Matching a target band gap among crystals of space group C2/m that contain oxygen

Here we search 10 crystals of space group C2/m that contain oxygen for a band gap of 5.177 eV, to within 0.200 eV. Each candidate is calculated in turn with r2SCAN, using VASP. Before these calculations, the crystal structures were relaxed with PBE.

Each candidate's mean atomic mass is already available. Here they are.

| candidate | mean atomic mass (u) |
|---|---|
| MgTiO3 | 24.03 |
| TiV2CrO8 | 27.48 |
| Si3CO8 | 18.69 |
| Y4PClO4 | 48.60 |
| Ta2Zn2O7 | 54.97 |
| In3Ag5O4 | 78.98 |
| Li2AlGaO4 | 21.82 |
| ZrTiZn2O6 | 36.58 |
| CaV2O6 | 26.44 |
| Al4GeO8 | 23.73 |

In earlier results for crystals of space group C2/m that contain oxygen, a smaller band gap mostly came with a higher mean atomic mass, so the mean atomic mass serves as a guide. For the first candidate, CaV2O6, the calculated band gap is 3.019 eV. That is too low, so a crystal with a lower mean atomic mass is next: Li2AlGaO4, whose mean atomic mass is 21.82 u. It gives 5.260 eV. This is the crystal we were looking for, found after two runs.